Sought: the pressure that gives W (bcc) a volume per atom of 12.90 Å³ ± 0.20 Å³. Method: r2SCAN. Program: the unnamed code. Calculations are available only at -2, -1, 0, 3, 7, 9, 15, 50, 75 and 100 GPa.

Starting at 15 GPa, the value obtained is 15.24 Å³. It is known that pressure lowers the volume per atom. As the value so far is too high, the search continued with 100 GPa. The result was 12.95 Å³. The deviation from the target 12.90 Å³ is within the tolerance, so the search stops here.